Among 11 films that contain indium, we seek one whose electron affinity is 3.1 eV, to within 0.1 eV. Each candidate is calculated in turn with HSE06, using VASP. All structures entered the calculations in the form obtained from an earlier relaxation with r2SCAN. Earlier work has established the band gap of all candidates. The values are as follows.

```
candidate         crystal structure    film  band gap (eV)
AlGa3InP5(11-20)                R3m   5.9 Å            1.2
AlIn2SbP2(010)                 Imm2  10.7 Å            1.0
Ga3In2Sb5(100)                 Imm2   4.4 Å            1.6
InBiTe2(11-20)                 R-3m   4.5 Å            1.0
GaIn3Sb2As2(010)                 Cm   6.6 Å            0.8
Ga2InSbAs2(100)                Imm2   4.2 Å            2.0
TaInO4(001)                    P2/c  10.3 Å            4.4
GaInP2(11-20)                  P3m1  10.0 Å            2.1
InSb(110)               zinc blende  11.7 Å            1.2
ScInO3(11-20)                   R3m   3.4 Å            3.6
AlIn2Sb3(100)                 I-4m2   6.8 Å            0.7
```

For films that contain indium, earlier results indicate that the electron affinity is mostly smaller where the band gap is larger. The choice of candidate is guided accordingly.

The search starts at Ga2InSbAs2(100), whose calculated electron affinity is 3.4 eV. This is too high, so a crystal with a larger band gap is taken next: GaInP2(11-20), with a band gap of 2.1 eV. It gives 3.6 eV. Contrary to the guide, the value for GaInP2(11-20) departs from the target. The band gap does not account for everything, and the search is continued. As the result is too high, we proceed to ScInO3(11-20), whose band gap of 3.6 eV is larger. The calculation gives 3.1 eV. The value is within the tolerance of the target, and this crystal is the one sought.